# Selecting a crystal from crystals of space group P1 that contain arsenic by its bulk modulus

I search 15 crystals of space group P1 that contain arsenic for a bulk modulus of 64 GPa, within 1 GPa, calculating each candidate in turn with MACE-MPA-0+D3(BJ) in MACE.

The table gives the volume per atom of each candidate, taken from earlier calculations.

| candidate | volume per atom (Å³) |
|---|---|
| Hf4As2BrClO4 | 15.92 |
| Al4Ga2Sb3AsP2 | 24.37 |
| Hg2GeSnAs3P | 25.70 |
| Be2SiGeAs3P | 18.45 |
| AlGa5Sb2As4 | 24.59 |
| Al4Ga2SbAs3P2 | 22.65 |
| Mg3ZnSi4As8 | 22.99 |
| Al5InAs2P4 | 21.79 |
| Be2SiGeAsP3 | 17.15 |
| Al2GaSbAsP | 23.49 |
| Hg2GeSnAsP3 | 24.27 |
| Be2SiGeAs2P2 | 17.78 |
| Al3Ga2InAs2P4 | 21.87 |
| Al3Ga2InAs4P2 | 22.73 |
| Al5InAs3P3 | 22.21 |

The choice follows what earlier results show for crystals of space group P1 that contain arsenic, namely that the bulk modulus tends to fall as the volume per atom rises.

1. For Al5InAs2P4, the first candidate, the bulk modulus comes out as 94 GPa.
2. Above the target. A crystal with a larger volume per atom comes next, Hg2GeSnAs3P with 25.70 Å³, giving 50 GPa.
3. From the last two results, a linear estimate puts the target at a volume per atom of about 24.46 Å³. Among the remaining crystals, Al4Ga2Sb3AsP2 is closest with 24.37 Å³. It gives 74 GPa.
4. A straight line through the last two results puts the target at a volume per atom of about 24.92 Å³. Of the candidates left, AlGa5Sb2As4 comes nearest, with 24.59 Å³, and it gives 64 GPa.

The result lies within the tolerance, so this crystal is the one sought.